**Target volume per atom of HfSiC2 (P6_3mc) by varying the strain along [11-20] under uniaxial stress**

Question: which strain along [11-20] under uniaxial stress gives HfSiC2 (P6_3mc) a volume per atom of 12.89 Å³, to within 0.02 Å³? Runs with Quantum ESPRESSO at the PBEsol level settle it. The calculations are limited to -3, -1.5, 0, +1.5 and +3 %.

A first calculation at 0 % yields 12.97 Å³. The value so far is too high. Since stretching a crystal usually gives it more volume, the next setting is -1.5 %, which gives 12.89 Å³. That matches 12.89 Å³ within tolerance, so the search stops here, after two runs.